### Finding the biaxial strain in the (001) plane that gives MgO (rock salt) a target band gap

Question: at which biaxial strain in the (001) plane does the band gap of MgO (rock salt) reach 4.22 eV, within 0.02 eV? Calculations with PBEsol in VASP answer it. Settings are limited to 0, +1, +2 and +3 %.

The search starts at +1 %, which gives 4.50 eV. This is above the target. With a single run the direction is unclear, so +2 % is tried next: 4.35 eV. From the last two runs, a straight line points to about +2.9 %. Running at the nearest setting, +3 %, gives 4.21 eV. This is within tolerance of the target, so the search ends.